Selecting from films that contain boron by ionisation energy

Using PBE in VASP 6.6.1, we calculate the ionisation energy of 12 films that contain boron one at a time until we find one that reaches 6.31 eV within 0.07 eV.

The table below gives the mean nearest-neighbour distance of every candidate, taken from earlier calculations.

```
candidate        crystal structure    film  mean nearest-neighbour distance (Å)
LiBO2(110)                   I-42d   8.9 Å                                1.562
GaBSb2(11-20)                  R3m   6.1 Å                                2.260
B2PN(11-20)                    R3m   5.8 Å                                1.577
B2SbAs(11-20)                  R3m   7.2 Å                                2.102
LaBO3(010)                  P2_1/m   7.7 Å                                1.572
B3SbP2(11-20)                 P3m1   8.5 Å                                1.987
BAs(110)               zinc blende  15.3 Å                                2.063
AlGaB2N4(11-20)               P3m1   7.2 Å                                1.604
Al2BN3(100)                 Cmc2_1   4.5 Å                                1.690
AlBAs2(110)                   C2/m   3.5 Å                                2.015
BN(10-10)                 wurtzite   8.9 Å                                1.503
AlB2AsP2(11-20)               P3m1   8.7 Å                                2.035
```

For films that contain boron, earlier results suggest that the mean nearest-neighbour distance and the ionisation energy tend to move in opposite directions: a larger mean nearest-neighbour distance mostly comes with a lower ionisation energy. This helps us choose among the candidates.

The first candidate is AlBAs2(110), and the calculation gives an ionisation energy of 4.85 eV. As the last result is too low, we pick BN(10-10), whose mean nearest-neighbour distance of 1.503 Å is smaller, and find 6.33 eV. That falls within the tolerance, so the search ends here with this crystal after two runs.